### Which of the point defects in crystals that contain carbon has the wanted change in volume per atom?

We looked for a crystal among 12 point defects in crystals that contain carbon whose change in volume per atom is 1.070 %, with a tolerance of 0.200 %. Each candidate was calculated in turn with PET-OMAD-S in UPET. For each candidate, the distance to the site's neighbours is known from previous calculations:

| candidate | crystal structure | defect | mean distance to neighbours (Å) |
|---|---|---|---|
| Ta2WMoC4 | Amm2 | N-doped, cell of 24 atoms | 2.22 |
| TaSi5C6 | P3m1 | 4.17% P | 2.17 |
| Cr2AlC | P6_3/mmc | In-doped, cell of 32 atoms | 2.78 |
| TaNb3C2 | P3m1 | O-doped, cell of 24 atoms | 2.21 |
| Ge3C | P-3m1 | Sb-doped, cell of 32 atoms | 2.53 |
| Si5Ge2SnC4 | P3m1 | Al-doped, cell of 36 atoms | 2.11 |
| Zr2Hf2CN3 | R3m | Bi-doped, cell of 32 atoms | 2.45 |
| HfTaNbC3 | P3m1 | Ti-doped, cell of 24 atoms | 2.22 |
| ZrHfAl4C5 | R3m | Cl-doped, cell of 33 atoms | 2.68 |
| Si5GeC4 | Cm | 25% N | 1.92 |
| TiTa2NbC4 | P2/m | 12.5% B | 2.23 |
| Al3InC3 | P-6m2 | 16.7% N | 2.05 |

Our choice was guided by earlier results for point defects in crystals that contain carbon, where those with a larger distance to the site's neighbours mostly also have a larger change in volume per atom.

We started with Bi-doped Zr2Hf2CN3, which gives 2.376 %. The result is too high. N-doped Ta2WMoC4, with a distance to the site's neighbours of 2.22 Å, is a candidate with a smaller distance to the site's neighbours, and it gives -0.493 %. The value is below the target, so we picked TiTa2NbC4 with 12.5% B, which has a larger distance to the site's neighbours (2.23 Å). Its result is 1.039 %. This crystal fits the target of 1.070 %, and the search ends after three runs.